Finding the share of N replaced by C that gives Zr7HfN8 (C2/m) a target longitudinal speed of sound

For Zr7HfN8 (C2/m), the share of N replaced by C giving a longitudinal speed of sound of 7.543 km/s within 0.006 km/s is sought through PET-OMat-S calculations in UPET 0.3.1. We considered exclusively the values 37.5, 62.5, 75 and 100 %.

At 75 %, the initial calculation yields 7.668 km/s.

This is too high, and one run does not indicate the direction, so a second run at 100 % follows. It gives 7.670 km/s.

The wrong direction was taken last time. A run at 62.5 % returns 7.664 km/s.

The last step went the right way but not far enough, so 37.5 % is next. It gives 7.542 km/s.

Agreement with the target of 7.543 km/s is within the tolerance, which concludes the search after four runs.